At which biaxial strain in its plane does the band gap of WS2 (single layer) reach 2.07 eV, within 0.02 eV? GFN1-xTB calculations in tblite 0.8.0 answer this. The set of possible settings consists of -1, -0.5, 0, +0.5 and +1 % and nothing in between.

A first run at 0 % returns 2.16 eV.

The value is too high. A single run cannot show the direction, so a second run at -0.5 % follows and gives 2.25 eV.

A straight line through the last two runs reaches the target at about +0.50 %. The nearest available setting, +0.5 %, gives 2.07 eV.

With this run the target 2.07 eV is met within the tolerance. The search is complete after three runs.

Below, the runs appear in the order in which we perform them.

```
strain (%),band gap (eV)
0,2.16
-0.5,2.25
0.5,2.07
```